## Finding the biaxial strain in the (001) plane that gives InTe2 (P-3m1) a chosen volume per atom

For InTe2 (P-3m1), I searched for the biaxial strain in the (001) plane that gives a volume per atom of 30.97 Å³ within 0.06 Å³, using calculations with PW91 in SIESTA 5.4.2. Only -2, -1, 0, +1 and +2 % could be used as settings in my runs.

My first run, at 0 %, gave 31.53 Å³. The value so far was too high. Since stretching a crystal usually gives it more volume, I moved to -2 %, which gave 30.94 Å³. The result is within the tolerance, which ended the search after two runs.